For HfWO5 (Pmm2), the aim is to locate the biaxial strain in the (100) plane at which the volume per atom equals 14.52 Å³ within 0.04 Å³. The runs below were done with PET-MAD-S 1.6 in UPET. For this question the available runs cover -2, -1, 0, +1 and +2 % only.

The first run, at 0 %, gives 14.10 Å³. The value so far is too low, and since stretching a crystal usually gives it more volume, the next setting to try is +2 %, which gives 14.51 Å³. This meets the target of 14.52 Å³ within the tolerance, and the search is complete.